We want the strain along [0001] under uniaxial stress that brings the uniaxial stress of GaAl3N4 (P3m1) to 5.144 GPa, to within 0.500 GPa. Calculations with PET-OMAD-S+D3(BJ) in UPET are used to find it. In this workflow the setting can take the values -1.6, -0.8, +0.8 and +1.6 % and nothing in between.

The search begins with a run at −0.8 %, which gives −2.580 GPa.

So far the result is too low, and more stretching needs more tensile stress. The search therefore moves to +0.8 %, on the side that corrects this, and obtains 2.614 GPa.

A linear estimate based on the last two runs points to about +1.58 %. At +1.6 %, the closest setting available, we obtain 5.301 GPa.

That is close enough to 5.144 GPa to fall within the tolerance, and the search stops after three runs.